The question is which of 13 films that contain tungsten has a surface energy of 2.7 J/m², to within 0.1 J/m². To answer it, we calculate the surface energy candidate by candidate, using r2SCAN in the unnamed code. Here is the mean nearest-neighbour distance for each candidate, as found in earlier calculations:

| candidate | crystal structure | film | mean nearest-neighbour distance (Å) |
|---|---|---|---|
| NiWO4(010) | P2/c | 16.9 Å | 1.85 |
| W2B(101) | I4/mcm | 5.4 Å | 2.29 |
| WO3(100) | P4/ncc | 13.1 Å | 1.79 |
| W2Si3Ge(010) | Amm2 | 9.2 Å | 2.52 |
| WSiO4(110) | I4_1md | 8.7 Å | 1.73 |
| VWN2(100) | Imm2 | 8.4 Å | 2.05 |
| W4Mo(0001) | R-3m | 13.6 Å | 2.64 |
| TiW2CN2(11-20) | P-6m2 | 8.6 Å | 2.09 |
| TiWO5(100) | Pmn2_1 | 9.5 Å | 1.78 |
| WMo(010) | Imma | 8.9 Å | 2.67 |
| Nb2WCN2(010) | Amm2 | 8.8 Å | 2.14 |
| W2SiC(11-20) | P-6m2 | 10.4 Å | 2.22 |
| Nb5W2(100) | I4/mmm | 6.4 Å | 2.66 |

Earlier results tell us something useful about films that contain tungsten: when the mean nearest-neighbour distance is larger, the surface energy is mostly higher as well. This guides which candidate we pick.

The first candidate is Nb2WCN2(010), which gives 3.1 J/m². Since the result is too high, the next candidate should have a smaller mean nearest-neighbour distance. We take TiW2CN2(11-20) (2.09 Å) and get 3.5 J/m². The result for TiW2CN2(11-20) moved away from the target, against the rule of thumb. So the mean nearest-neighbour distance does not decide everything here, and we carry on with the search. Since the result is too high, the next candidate should have a smaller mean nearest-neighbour distance. We take NiWO4(010) (1.85 Å) and get 1.1 J/m². A straight line through the last two results puts the target at a mean nearest-neighbour distance of about 2.01 Å. Of the crystals left, VWN2(100) comes nearest, with 2.05 Å, and it gives 2.8 J/m². This crystal matches the target of 2.7 J/m², so we are done after four runs.